The aim is to find the biaxial strain in the (100) plane that gives NbInPb2O6 (Amm2) an in-plane stress of -1.73 GPa, to within 0.20 GPa. Runs with SevenNet-0 in SevenNet 0.13.0 settle the question. Runs are available only at the following settings: -2, -1, +1 and +2 %.

The first calculation is done at -2 % and comes out at -2.18 GPa. So far the result is too low. It is known that more stretching needs more tensile stress, which points the search toward +1 %. That run gives 0.81 GPa. Since the target falls between the values at -2 % and +1 %, -1 % is tried next. The result is -0.98 GPa. Between -2 % and -1 % there is no available setting, and neither of them comes within the tolerance of the target. The target, -1.73 GPa, still lies between their two results. The closer of the pair is -2 %, at -2.18 GPa, and a straight-line estimate places the target at about -1.6 %.

The table below lists all of these runs in the order in which they were made.

```json
[
  {"strain (%)": -2, "in-plane stress (GPa)": -2.18},
  {"strain (%)": 1, "in-plane stress (GPa)": 0.81},
  {"strain (%)": -1, "in-plane stress (GPa)": -0.98}
]
```